To determine the biaxial strain in the (001) plane at which Ba2SrTi3O9 (Cm) attains a minimum direct gap of 2.83 eV, within 0.01 eV, a series of r2SCAN calculations was carried out in VASP. Only the settings -1, -0.5, 0, +0.5 and +1 % can be examined, as the runs are restricted to these values.

Starting at 0 %, the calculation gives 2.80 eV. To learn how the value responds, a second run at -1 % follows the first, too low, result. It gives 2.66 eV. The value moved away from the target, and the search therefore turns to +1 %, on the opposite side, yielding 2.84 eV. This lies within the tolerance, and the search ended there.